Here we have 10 crystals of the Cu3Au type that contain aluminium, and we want the one whose longitudinal speed of sound is 5.1 km/s, within 0.2 km/s. We'll compute longitudinal speed of sound candidate by candidate with PET-OMAD-S in UPET. We already have the mean atomic mass for every candidate, listed below.

| candidate | mean atomic mass (u) |
|---|---|
| Al3Cu | 36 |
| AlAu3 | 154 |
| HfAl3 | 65 |
| LuAl3 | 64 |
| LiAl3 | 22 |
| AlAg3 | 88 |
| AlPb3 | 162 |
| AlCu3 | 54 |
| ScAl3 | 31 |
| Al3Rh | 46 |

Looking at earlier results for crystals of the Cu3Au type that contain aluminium, we see that a higher mean atomic mass usually comes with a lower longitudinal speed of sound. That tells us where to look.

We begin with AlAg3 and get a longitudinal speed of sound of 4.0 km/s.

Since the result is below the target, we pick AlCu3 with its lower mean atomic mass of 54 u. That gives 5.2 km/s.

That's on target: AlCu3 gives 5.2 km/s, and it took two runs in total.